Search among 11 crystals of space group P3m1 for a volume per atom of 10.4 Å³ within 0.6 Å³, calculating one candidate at a time with PET-OMAD-S in UPET. Mean atomic mass is known for all candidates and listed here:

| candidate | mean atomic mass (u) |
|---|---|
| HgPbSeS | 130 |
| Zn3Cd3TeS5 | 68 |
| Al2BN3 | 18 |
| TiTaCN | 64 |
| Si5Sn3 | 62 |
| ZrSi3Ge4 | 58 |
| GaIn7N8 | 62 |
| Si5SnC6 | 28 |
| ScAl2BN4 | 21 |
| SrAlSiH | 36 |
| PdPtSnBi | 157 |

The choice is guided by earlier results for crystals of space group P3m1: where the mean atomic mass is higher, the volume per atom is mostly larger.

1. Start with HgPbSeS. Its volume per atom is 31.7 Å³.
2. The result is too high, so Al2BN3 follows, its mean atomic mass lower at 18 u. Result 9.0 Å³.
3. Linear estimate from the last two results: mean atomic mass about 25 u. Closest remaining is Si5SnC6, at 28 u, giving 11.2 Å³.
4. The last two results, joined by a straight line, reach the target at a mean atomic mass of approximately 24 u. The next candidate is therefore ScAl2BN4 (21 u), giving 10.3 Å³.

This is the crystal sought, found after four runs.